**Locating the share of P replaced by As at which AlB2SbP2 (P3m1) attains a required longitudinal speed of sound**

Using UPET with PET-OMAD-S, we determined which share of P replaced by As brings the longitudinal speed of sound of AlB2SbP2 (P3m1) to 6.90 km/s, allowing a deviation of 0.06 km/s. Runs are available at 0, 25, 50, 75 and 100 % and at no other settings.

The initial setting of 50 % results in 6.28 km/s. Since the first value is below the target and its dependence on the setting is not yet known, a second run at 100 % was made. The result is 5.73 km/s. This moves away from the target. Going in the opposite direction to 0 % yields 6.93 km/s. As this falls within the tolerance, the search stops, having taken three runs in total.

The following table gives every run mentioned above, in the sequence in which the runs were carried out.

<table>
<tr><th>share replaced (%)</th><th>longitudinal speed of sound (km/s)</th></tr>
<tr><td>50</td><td>6.28</td></tr>
<tr><td>100</td><td>5.73</td></tr>
<tr><td>0</td><td>6.93</td></tr>
</table>